CuSe2 (Pnnm): mean nearest-neighbour distance controlled by thickness of a film with (100) faces

Target: a mean nearest-neighbour distance of 2.3692 Å ± 0.0010 Å for CuSe2 (Pnnm). Setting varied: thickness of a film with (100) faces. Method: PBEsol, run in GPAW 26.7.0. Runs are possible only at the following settings: 7.5, 10, 12.5 and 15 Å.

First run: 15 Å, giving 2.3908 Å. The value from the first run, taken at an end of the range, is too high. This leaves the settings on one side only, and 10 Å comes next, giving 2.3849 Å. The step helped but did not reach the target. A run further on, at 7.5 Å, yields 2.3691 Å. The target 2.3692 Å is met within the tolerance, and the search ends.